### Crystals of space group Im-3 screened for formation energy

The task is to identify which of 8 crystals of space group Im-3 has a formation energy within 0.010 eV/atom of -0.130 eV/atom, calculating the formation energy with PBE in the unnamed code for one candidate at a time.

The mean atomic mass of each candidate, known beforehand, is listed here.

```
candidate	mean atomic mass (u)
LaOs4P12	74.8
EuOs4Sb12	139.6
LaOs4Bi12	200.4
LaOs4As12	105.8
LaOs4Sb12	138.9
NiSb3	106.0
FeSb3	105.3
CoSb3	106.1
```

Earlier results for crystals of space group Im-3 show that those with a higher mean atomic mass mostly have a higher formation energy. This guides the choice of candidates.

Candidate 1, LaOs4Sb12, yields -0.177 eV/atom.

To bring the value up, EuOs4Sb12 is chosen for its higher mean atomic mass of 139.6 u. It yields -0.133 eV/atom.

This is the crystal the search was looking for.